### Adjustment of pressure to set the mean nearest-neighbour distance of BeTe (zinc blende)

Calculations with PBEsol in VASP were used to find the pressure giving BeTe (zinc blende) a mean nearest-neighbour distance of 2.430 Å, within 0.001 Å. Only the settings 0, 0.5, 1, 1.5 and 2 GPa were available for the runs.

The run at 0.5 GPa came first and gave 2.424 Å.

With the value so far too low, the search moved to the side indicated by the physics, because pressure usually brings the atoms closer together. The run at 0 GPa gave 2.430 Å. The value lay within the tolerance, which ended the search.